Here the aim is to adjust the biaxial strain in the (0001) plane until the volume per atom of ZrHfAl4C5 (R3m) comes within 0.03 Å³ of 11.72 Å³. Each run is a calculation with PBEsol in CP2K. In the present case, a calculation can be run at -3, -2, -1 and 0 % only.

At 0 %, the calculated value is 11.89 Å³. The current value is too high. From physics we expect the following: stretching a crystal usually gives it more volume. Following this, we continue with -2 % and obtain 11.53 Å³. A linear estimate from the last two runs places the target near -0.9 %. The closest setting we can use is -1 %, and there the result is 11.71 Å³. The value agrees with the target of 11.72 Å³ within the tolerance, which concludes the search after three runs.